The task was to determine at which biaxial strain in its plane Ga3Te2Se (single layer) has a band gap of 1.36 eV to within 0.02 eV. I answered it with PBE runs in VASP. I can only run calculations at the following settings: 0, +1.5, +3 and +4.5 %.

Starting point: 0 %, result 1.42 eV.

I started at the end of the available range and got a value that was too high. That leaves only the settings on one side, and I continued with +1.5 %, which gave 1.35 eV.

The result lies within the tolerance of the target, so no further runs are needed.

Interpolating between the runs, exactly 1.36 eV would be reached at about +1.29 %.